The question addressed here is which share of O replaced by S gives NaO (P-62m) a maximum zone-centre vibration frequency of 480.8 cm⁻¹, to within 20.0 cm⁻¹. Runs are carried out with PBEsol in VASP 6.6.1. It should be borne in mind that the workflow permits runs at 0, 16.7, 66.7, 83.3 and 100 % alone.

The first run, at 66.7 %, gives 706.9 cm⁻¹. Too high so far. A second run, needed to establish the direction, is made at 16.7 % and returns 859.9 cm⁻¹. The last step went the wrong way, so the next run is at 83.3 %, on the other side. It gives 675.0 cm⁻¹. Still short of the target, though heading the right way, so the next run goes on to 100 %. The result is 468.4 cm⁻¹. The target is reached to within tolerance, and the search ends. An interpolation between runs places the exact value of 480.8 cm⁻¹ at around 99.0 %.